Among 8 point defects in crystals that contain zinc, the aim is to find one with a change in volume per atom of 0.284 %, within 0.070 %, by calculating the change in volume per atom with rigid-ion Morse in LAMMPS for one candidate after another. Listed below is the distance to the site's neighbours of each candidate, taken from earlier calculations.

```
candidate	crystal structure	defect	mean distance to neighbours (Å)
MgZn5O6	R3	Mn-doped, cell of 24 atoms	2.065
ZnO	wurtzite	Mn-doped, cell of 36 atoms	2.056
Mg3Zn5O8	Amm2	20% Ni	1.976
MgZn2O3	P3m1	25% Ni	1.975
ZnGeO3	Pnma	Si-doped, cell of 40 atoms	1.843
MgZnGe2O6	R3	Si-doped, cell of 40 atoms	1.843
Zn2GeSnO6	R3	Si-doped, cell of 40 atoms	1.864
ZnSi2SnO7	C2	Ge-doped, cell of 33 atoms	1.720
```

Earlier results for point defects in crystals that contain zinc show that those with a larger distance to the site's neighbours mostly have a larger change in volume per atom, which guides the choice among these candidates.

Calculated first, Mn-doped MgZn5O6 gives 1.394 %. That is too high, so a crystal with a smaller distance to the site's neighbours comes next: MgZn2O3 with 25% Ni, whose distance to the site's neighbours is 1.975 Å. It gives 0.331 %. With 0.331 %, MgZn2O3 with 25% Ni meets the target, after two runs.